At which biaxial strain in the (001) plane does Si3Ge5Sn2 (I-4m2) attain an in-plane stress of -0.9 GPa, within 0.2 GPa? The question was addressed by a series of MACE-MPA-0 calculations in MACE. Runs can be carried out at -2.4, -1.2, +1.2 and +2.4 % and at no other settings.

An initial calculation at -2.4 % resulted in -2.0 GPa.

Because more stretching needs more tensile stress, a result that is too low indicates on which side the next setting lies. -1.2 % was therefore run, giving -1.0 GPa.

The required value of -0.9 GPa is reproduced within the tolerance. No further settings were tried.